## Which of the crystals of three elements has the wanted minimum direct gap?

Our goal is a minimum direct gap of 1.42 eV, within 0.10 eV, among 14 crystals of three elements. We compute the minimum direct gap of one candidate after another with AM05 in Quantum ESPRESSO. From earlier calculations, each candidate has the following formation energy:

```
candidate,formation energy (eV/atom)
BaGeO3 (Amm2),-2.080
NbAlO4 (P-4m2),-2.591
Bi2SeO2 (I4/mmm),-0.972
ZrSiC2 (P6_3mc),0.042
BaLiBi (P-6m2),-0.784
BaTiO3 (P4mm),-3.098
CsNbO3 (P4mm),-2.422
ScInO3 (R-3),-2.453
TiSiC2 (P6_3mc),-0.069
ScAlO3 (R-3),-3.160
ZrCoSb (half-Heusler),-0.786
In2BP3 (I-4m2),0.060
ScTaO4 (I-4m2),-3.147
BaCu2S2 (I4/mmm),-0.909
```

For crystals of three elements, earlier results link a higher formation energy to a smaller minimum direct gap in most cases. We let this steer the search.

Our first choice, In2BP3, yields 0.28 eV.

Too low. A lower formation energy should help, so we try Bi2SeO2 (-0.972 eV/atom) and get 1.42 eV.

That value matches the target, 1.42 eV, and the search ends after two runs.